## Search for a given electron affinity among films with (010) faces

For 13 films with (010) faces, the electron affinity is calculated successively with vdW-DF-cx in SIESTA until one is found with a value of 1.9 eV, within 0.1 eV. Prior to these calculations, the structures were relaxed with PBEsol.

Earlier calculations provide the band gap of each candidate, as listed in the following table.

| candidate | crystal structure | film | band gap (eV) |
|---|---|---|---|
| Ga4SbAs3(010) | Cm | 6.1 Å | 0.7 |
| Mg2Be4P3N(010) | Cm | 3.5 Å | 2.5 |
| Al2GaInP4(010) | Cm | 9.8 Å | 1.0 |
| Sc2S3(010) | C2/m | 10.9 Å | 1.4 |
| MgZnO2(010) | C2/m | 7.5 Å | 0.9 |
| LiLa2TaO6(010) | P2_1/c | 8.6 Å | 3.5 |
| ZrS2(010) | P2_1/c | 6.3 Å | 0.9 |
| MgZn3O4(010) | Cm | 8.1 Å | 1.9 |
| In2Ag3BiO6(010) | C2/m | 10.2 Å | 1.6 |
| Cs2RbKS6(010) | Cm | 15.3 Å | 1.5 |
| ZrO2(010) | P2_1/c | 7.8 Å | 2.3 |
| GaIn3As4(010) | Cm | 10.6 Å | 0.8 |
| CsGaSe3(010) | P2_1/c | 6.4 Å | 2.1 |

Among films with (010) faces, previous calculations indicate that a larger band gap generally accompanies a smaller electron affinity. The search is directed accordingly.

Starting with Al2GaInP4(010), the calculated electron affinity amounts to 4.4 eV.

Because this value is above the target, the next calculation concerns LiLa2TaO6(010), whose band gap is larger, at 3.5 eV. It returns 1.9 eV.

The value lies within the tolerance of the target, and the crystal sought has been identified after two runs.